## Finding a crystal with a set density among crystals of space group Pmn2_1

The search covers 13 crystals of space group Pmn2_1, looking for a density of 3.4 g/cm³ within 0.2 g/cm³. I calculated the density for one candidate at a time, with PBE in VASP. The mean atomic mass of every candidate was known beforehand. Here it is:

| candidate | mean atomic mass (u) |
|---|---|
| TiSnO4 | 38.4 |
| TiCO4 | 20.6 |
| BaCaH4 | 30.2 |
| HfGeO4 | 52.5 |
| YHO2 | 30.5 |
| NiPtSi2 | 77.5 |
| InNiCuSn | 88.9 |
| Li3TaO4 | 33.2 |
| MnCdTe2 | 105.6 |
| Ti2Pt2SiGe | 97.8 |
| TiSiO4 | 23.3 |
| ScAlN2 | 25.0 |
| TiGeO4 | 30.7 |

Earlier results for crystals of space group Pmn2_1 show that those with a higher mean atomic mass mostly have a higher density. That gives a sensible way to choose which candidate to try.

For the first run I took InNiCuSn, and the result is 8.3 g/cm³. Too high, so the next choice is a crystal whose mean atomic mass is lower. That is BaCaH4, at 30.2 u, and it comes out at 3.3 g/cm³. That is close enough to 3.4 g/cm³, so the search stops with this crystal.